Target: a Fermi velocity of 2.26 ×10⁵ m/s, within 0.30 ×10⁵ m/s. Candidates: 15 crystals of two elements. Method: PBEsol in Quantum ESPRESSO 7.5, one candidate per run.

Earlier calculations give the volume per atom of each candidate:

<table>
<tr><th>candidate</th><th>structure</th><th>volume per atom (Å³)</th></tr>
<tr><td>AlMo</td><td>Cmmm</td><td>14.898</td></tr>
<tr><td>Al2Co</td><td>antifluorite</td><td>14.640</td></tr>
<tr><td>Al2Si</td><td>CdI2 type</td><td>15.342</td></tr>
<tr><td>NiRu</td><td>P4/nmm</td><td>11.945</td></tr>
<tr><td>Mn2Co</td><td>Fmmm</td><td>10.585</td></tr>
<tr><td>AlP</td><td>rock salt</td><td>15.956</td></tr>
<tr><td>AlW</td><td>Cmmm</td><td>15.077</td></tr>
<tr><td>PtSi</td><td>I-4m2</td><td>15.286</td></tr>
<tr><td>Pd3Pt</td><td>Cu3Au type</td><td>14.649</td></tr>
<tr><td>CuAu2</td><td>I4/mmm</td><td>15.106</td></tr>
<tr><td>Al3Ag</td><td>P-6m2</td><td>16.321</td></tr>
<tr><td>TiRu</td><td>P4/nmm</td><td>14.530</td></tr>
<tr><td>AuHg3</td><td>Cu3Au type</td><td>20.525</td></tr>
<tr><td>AlNi3</td><td>Cu3Au type</td><td>10.901</td></tr>
<tr><td>NiSi</td><td>zinc blende</td><td>16.411</td></tr>
</table>

The search is guided by earlier results for crystals of two elements, in which a larger volume per atom mostly came with a higher Fermi velocity. Run 1: NiSi, with a Fermi velocity of 8.55 ×10⁵ m/s. Since the value is above the target, the search moves to a smaller volume per atom. NiRu, at 11.945 Å³, yields 3.51 ×10⁵ m/s. A straight line through the last two results puts the target at a volume per atom of about 10.837 Å³. Of the remaining candidates, AlNi3 comes nearest (10.901 Å³) and gives 2.39 ×10⁵ m/s. The search ends with this crystal.